Screening crystals with the cubic Laves structure for a wanted value of the bulk modulus

The bulk modulus is to be calculated with r2SCAN in GPAW, one crystal at a time, until one of 9 crystals with the cubic Laves structure is found with a value of 104.16 GPa, within 3.00 GPa.

Earlier calculations give the mean nearest-neighbour distance for every candidate, as the following table shows.

| candidate | mean nearest-neighbour distance (Å) |
|---|---|
| LaAl2 | 3.04 |
| LuAl2 | 2.88 |
| LaPt2 | 2.93 |
| HfAl2 | 2.78 |
| YPt2 | 2.86 |
| HfCd2 | 2.96 |
| SrPt2 | 2.93 |
| MgPt2 | 2.79 |
| CdPd2 | 2.79 |

Earlier results for crystals with the cubic Laves structure show that those with a larger mean nearest-neighbour distance mostly have a lower bulk modulus. This guides the choice of the next candidate.

1. We start with SrPt2. Its bulk modulus comes out as 127.92 GPa.
2. Since the value is too high, the next crystal should have a larger mean nearest-neighbour distance. The choice is HfCd2, at 2.96 Å, and it yields 102.97 GPa.

The deviation is within the tolerance. The crystal sought has therefore been found after two runs.